For Ti3GeO8 (Cm), the mean nearest-neighbour distance depends on the biaxial strain in the (100) plane. The search seeks a mean nearest-neighbour distance of 1.8884 Å, within 0.0040 Å. The calculations use LAMMPS with rigid-ion Morse. The possible settings are -3, -1.5, 0, +1.5 and +3 %. Values between them were not calculated.

A first calculation at −3 % yields 1.8436 Å. So far the value was too low. The search moved to 0 % because stretching a crystal usually moves its atoms apart. This run gave 1.8910 Å.

The result lies within the tolerance. No further runs were needed. An interpolation between the runs places exactly 1.8884 Å at about −0.16 %.